Search for a target density of states near the Fermi level among crystals that contain hafnium

I go through 9 crystals that contain hafnium one by one, calculating the density of states near the Fermi level with WC in ABINIT, until one is within 0.050 states/eV per atom of 0.304 states/eV per atom. The geometries come from an earlier relaxation with PBE.

The candidates with their known mean atomic mass:

```
candidate	mean atomic mass (u)
ZrHf (WC type)	135
Hf2SnC (P6_3/mmc)	122
HfWN2 (P-6m2)	98
ZrHfN2 (Pmmn)	74
ZrHf (CsCl type)	135
HfTi2WSi4 (Pm)	71
HfTa2WSi4 (Pm)	105
ZrHf (R-3m)	135
ZrHf4C5 (I4/mmm)	87
```

I go by a trend from earlier results for crystals that contain hafnium: the ones with a higher mean atomic mass mostly also have a higher density of states near the Fermi level.

I begin with HfTa2WSi4 and get 0.484 states/eV per atom.

Above target, so I go to HfWN2, with a lower mean atomic mass of 98 u, and get 0.295 states/eV per atom.

That is the one. I stop here.